We want to find the biaxial strain in the (11-20) plane at which ZrBr3 (P6_3/mcm) attains a density of 4.388 g/cm³, to within 0.008 g/cm³. This is done with a series of calculations using PBE+D3(BJ) in VASP. In answering it, we can draw only on calculations at 0, +0.8, +1.6 and +2.4 %, the settings at which runs are possible.

A first calculation at 0 % returns 4.552 g/cm³. The result up to this point is too high. It is known that stretching a crystal usually lowers its density, so the setting has to be shifted accordingly, and with +0.8 % the calculation gives 4.497 g/cm³. If the last two results are joined by a straight line, the target falls at about +2.39 %. The closest setting on offer is +2.4 %, which gives 4.384 g/cm³. Since this is within the tolerance, no further runs are needed, and the search ends after three runs.